Identifying, among crystals that contain arsenic, a crystal of given Young's modulus

Among 17 crystals that contain arsenic, one with a Young's modulus of 15.0 GPa to within 3.0 GPa is sought. Candidates are calculated one after another, using LDA in CP2K. The candidates and their volume per atom, known from earlier calculations, are as follows.

```
candidate       structure  volume per atom (Å³)
ZrCoAs       half-Heusler                  15.6
In3AsPN              P3m1                  22.3
In4BAsP4             Imm2                  22.3
Al2InAs3             P3m1                  24.0
TiAsCl               P3m1                  19.5
YScAs2             P4/mmm                  21.3
AlAs                 Pa-3                  20.5
Al4As3P              Amm2                  21.7
AsI3                P-31m                  35.6
AlIn3SbAsP2            Cm                  26.2
Ca3AsI3             Pm-3m                  32.1
In3SbAs2            I-4m2                  29.6
CdGeAs2             I-42d                  24.3
In2AsP              P-4m2                  26.2
Al3AsP2              Imm2                  20.7
ZnSnAsP              P3m1                  22.9
As4Te4SeS            P2/m                  25.0
```

For crystals that contain arsenic, earlier results indicate that the Young's modulus is mostly lower where the volume per atom is larger. This trend is used to select the next candidate. The search begins with AlIn3SbAsP2, which gives 80.5 GPa. This is above the target, so a crystal with a larger volume per atom is taken next: Ca3AsI3, with a volume per atom of 32.1 Å³. It gives 57.8 GPa. Since the value exceeds the target, the search moves to a larger volume per atom and takes AsI3 (35.6 Å³). Its result is 16.9 GPa. The result agrees with the target of 15.0 GPa within the tolerance, and this crystal is therefore the one that was sought.